## Which of the films that contain germanium has the electron affinity I need

Among 10 films that contain germanium, I wanted one with an electron affinity of 4.01 eV, to within 0.08 eV. The electron affinity was calculated with RPBE in SIESTA for one candidate at a time. All structures come from an earlier relaxation with PBEsol. Earlier calculations already give the band gap for all candidates. Here they are:

```
candidate      crystal structure             film  band gap (eV)
MgGeN2(11-20)               P3m1            4.8 Å          0.910
GeSn2N4(010)              P2_1/m            6.6 Å          0.462
ZnGeN2(010)               P2_1/c            6.4 Å          1.680
GeSnO4(001)               P2_1/c            9.8 Å          0.861
K2GeF6(10-10)              P-3m1           19.5 Å          6.163
GeTe(11-20)                  R3m            6.2 Å          0.503
TiGeO4(100)                 Cmmm            6.4 Å          2.651
GeSn(0001)                  R-3m  7.1 Å, H-capped          0.364
Si2Ge3Sn(100)              I-4m2  6.1 Å, H-capped          1.184
Si2GeC(010)                   Cm            6.8 Å          0.331
```

In earlier results for films that contain germanium, the electron affinity is mostly smaller when the band gap is larger. This trend guides the choice.

1. The search starts at GeSn(0001), whose electron affinity is 4.15 eV.
2. Too high. I moved to GeTe(11-20), whose band gap is larger at 0.503 eV, and got 3.97 eV.

This crystal fits the target within the tolerance, and I stopped the search after two runs.